The aim here is a volume per atom of 9.8 Å³ for GaB2PN2 (P3m1), to within 0.1 Å³, by adjusting the pressure. Each trial is a calculation with PBEsol in SIESTA. It helps to keep in mind that the calculations cover just 0, 5, 10 and 15 GPa, and nothing beyond these settings.

At 10 GPa, the starting point, the result is 9.4 Å³. With the current result too low, physics offers a clear hint: pressure lowers the volume per atom. Following that hint, the search moves to 5 GPa, which gives 9.6 Å³.

Following a straight line through the latest two runs leads to roughly 0.0 GPa. At 0 GPa, the closest setting, the value is 9.8 Å³. That result lies within the tolerance, and the search ends here, after three runs.